**Crystals of space group I4_1md screened for a wanted elastic constant C11**

We searched 11 crystals of space group I4_1md for one with an elastic constant C11 of 309.11 GPa, within 8.00 GPa. Each candidate was calculated in turn with PET-OMAD-S in UPET 0.3.1.

Earlier calculations give the formation energy of every candidate. These values are listed below.

| candidate | formation energy (eV/atom) |
|---|---|
| LaAlGe | -0.6546 |
| WAs | 0.1227 |
| TaAs | -0.5991 |
| SrPdTe | -1.1168 |
| MgAl2Se2S2 | -1.0807 |
| MoAs | -0.2525 |
| NbP | -1.0997 |
| BaPdTe | -1.1593 |
| Al2TeS2 | -0.8538 |
| NbAs | -0.7435 |
| LaAlSi | -0.5743 |

For crystals of space group I4_1md, earlier results show that the elastic constant C11 is mostly higher where the formation energy is higher. The search made use of this.

The first calculation, for MoAs, gives 272.74 GPa. To raise the result, we chose WAs, whose formation energy is higher (0.1227 eV/atom). This gives 304.21 GPa. WAs gives 304.21 GPa, which meets the target of 309.11 GPa. In total we made two runs.